# Finding the biaxial strain in the (111) plane that gives CoSi (CsCl type) a target volume per atom

The volume per atom of CoSi (CsCl type) should come to 11.06 Å³, within 0.02 Å³. I search over the biaxial strain in the (111) plane, with PBE in VASP. I have no settings other than 0, +1.2, +2.4 and +3.6 % to work with.

The first run, at 0 %, gives 10.79 Å³. The value so far is too low. Since stretching a crystal usually gives it more volume, I moved to +1.2 %, which gave 10.92 Å³. From a straight line through the last two runs: about +2.5 %. Next run at +2.4 %, the closest I can use. Result: 11.06 Å³. That meets the target of 11.06 Å³, and I end the search.